Using PBEsol in GPAW, we looked for the share of Te replaced by Se at which the density of HgTe (zinc blende) comes to 7.998 g/cm³, allowing a deviation of 0.005 g/cm³. The available runs are restricted to 0, 25, 50, 75 and 100 %, and intermediate settings were not computed.

At 50 %, the starting point, the result is 7.956 g/cm³. This is too low, and since one run does not show which way to go, we made a second run at 0 %, which gives 7.902 g/cm³. The last two runs, joined by a straight line, suggest roughly 89 %, and the nearest setting we could use, 100 %, yields 7.996 g/cm³. This is within the tolerance, which ends the search after three runs.